To locate the pressure at which AlCuI3Br (Cm) attains a volume per atom of 27.3 Å³ within 0.1 Å³, we performed LDA calculations in CP2K at several settings. The setup permits computations at 0, 0.5, 1 and 1.5 GPa, and no further settings are included in the series.

We begin at 0 GPa, where the calculation yields 28.5 Å³. As the current result is too high and pressure lowers the volume per atom, the search continues on the side this indicates, with 1 GPa. That run gives 27.3 Å³. The result therefore agrees with the target of 27.3 Å³ within the tolerance, and no further runs are needed.